At what strain along [110] under uniaxial stress does the transverse strain of Ta2NbCo9 (P4/mmm) come to 0.41 %, within 0.04 %? This is settled by calculations with PBE in VASP 6.6.1. Calculations are available only at -1.5, -0.75, +0.75 and +1.5 %.

A first calculation at +0.75 % gives -0.19 %. Since a crystal that is stretched in one direction usually shrinks across it and the present value is too low, -1.5 % is the natural next setting. It yields 0.38 %. The search thus ends after two runs, the target of 0.41 % being met within the tolerance.